# Target shear modulus: a search across crystals of three elements

Among 12 crystals of three elements, I searched for one whose shear modulus equals 116 GPa to within 4 GPa, using PBEsol calculations in VASP, one candidate at a time.

From earlier calculations, I have the following values of mean nearest-neighbour distance for the candidates.

| candidate | structure | mean nearest-neighbour distance (Å) |
|---|---|---|
| Pb4SeS3 | Pm-3m | 2.98 |
| SiGe3O8 | Immm | 1.83 |
| CuAgGe2 | P-3m1 | 2.51 |
| Zn2CdS3 | P6_3mc | 2.35 |
| Ca4Se3S | Pm-3m | 2.91 |
| MnGaCo2 | Heusler | 2.44 |
| Sn2SbCl | P-6m2 | 3.07 |
| TiCuW | P4/nmm | 2.62 |
| HfRh3B | Pm-3m | 2.21 |
| Cd6SeS5 | P3m1 | 2.54 |
| Sr4TeSe3 | Pm-3m | 3.16 |
| CaCd3F8 | Pm-3m | 2.34 |

To choose among the candidates, I relied on earlier results for crystals of three elements: in these, the shear modulus is mostly lower where the mean nearest-neighbour distance is larger.

1. For the first candidate, Sr4TeSe3, the calculation gives 27 GPa.
2. To raise the result, I turned to Zn2CdS3, which has a smaller mean nearest-neighbour distance of 2.35 Å. Its result is 26 GPa.
3. This does not follow the rule of thumb: Zn2CdS3 lies further from the target. The mean nearest-neighbour distance alone therefore does not decide the result, and I continued. To raise the result, I turned to SiGe3O8, which has a smaller mean nearest-neighbour distance of 1.83 Å. Its result is 147 GPa.
4. Since the result exceeds the target, the next candidate has a larger mean nearest-neighbour distance. I took HfRh3B (2.21 Å) and obtained 114 GPa.

The search therefore ends here, with this crystal as the one sought.